For BaTiO3 (P4mm), the pressure is adjusted until the maximum zone-centre phonon frequency without LO shift comes to 542 cm⁻¹, within 3 cm⁻¹. The maximum zone-centre phonon frequency without LO shift is calculated with PBE in VASP 6.6.1. Runs are available only at 0, 2.5, 5 and 7.5 GPa.

Run one is at 0 GPa and gives 572 cm⁻¹. The starting setting was the most extreme one available. Its value exceeded the target. Settings on the far side do not exist, so the search moved the other way. With 2.5 GPa, the value is 542 cm⁻¹. The search finished after two runs. The last result is within the tolerance.